Which of 11 crystals that contain indium reaches a formation energy of -2.358 eV/atom? A deviation of up to 0.090 eV/atom is accepted. The candidates are calculated one after the other, using r2SCAN in the unnamed plane-wave code. The candidates and their known mean atomic masses are as follows.

| candidate | structure | mean atomic mass (u) |
|---|---|---|
| GaInF6 | R-3 | 37 |
| Sr2In2O5 | Ima2 | 54 |
| MnInAgPd | F-43m | 96 |
| InCu2Au | P4/mmm | 110 |
| In2AsP | Cm | 84 |
| Sc3InN4 | C2/c | 38 |
| BaIn2 | Imma | 122 |
| Al2In2Sb3As | Imm2 | 90 |
| In3NiPd | P3m1 | 102 |
| Ga2InBAs4 | P3m1 | 71 |
| GaIn2N3 | P3m1 | 57 |

Among crystals that contain indium, a higher mean atomic mass mostly goes with a higher formation energy. Earlier results show this. The search uses it as a guide.

The search starts with In2AsP. The calculated formation energy is -0.383 eV/atom.

The value lies above the target. So the next candidate should have a lower mean atomic mass. GaInF6 is chosen, at 37 u. Its result is -2.859 eV/atom.

Linear estimate: mean atomic mass of about 47 u. Nearest remaining candidate: Sr2In2O5, at 54 u. Result: -2.361 eV/atom.

This crystal matches the target of -2.358 eV/atom. The search is complete after three runs.